For ZnCdTe2 (R3m), where does the volume per atom hit 30.54 Å³, to within 0.08 Å³, as we vary the biaxial strain in the (0001) plane? We find out with vdW-DF-cx+U in VASP 6.6.1. What we have to work with is a fixed set of settings, namely -3, -2, -1 and 0 %.

First we try 0 %. That gives 31.11 Å³. The value so far is too high, and since stretching a crystal usually gives it more volume, the next setting to try is -2 %, which gives 30.33 Å³.

Drawing a straight line through the last two points puts the target near -1.5 %, so we go to -1 %, the closest available setting, and get 30.72 Å³. What we end up with is a target, 30.54 Å³, caught between -2 % and -1 %, two adjacent settings whose results both miss it by more than the tolerance. Of the two, -1 % comes closer, giving 30.72 Å³, and a linear estimate between them places the target at about -1.5 %.